The question is which pressure gives Cu7Rh (P-6m2) a lattice parameter a of 4.030 Å, with a tolerance of 0.005 Å. Runs with MACE-MPA-0 in MACE 0.3.16 settle it. Our calculations admit no settings other than 0, 2.5, 5, 7.5 and 10 GPa.

The first run, at 2.5 GPa, gives 4.096 Å. So far the value is too high. Given that pressure usually shortens the lattice parameters, the search turns to 5 GPa, where the calculation yields 4.072 Å. The last two runs, joined by a straight line, point to roughly 9.4 GPa. We choose 10 GPa, the nearest available setting, and find 4.030 Å. This meets the target 4.030 Å within the tolerance and ends the search after three runs.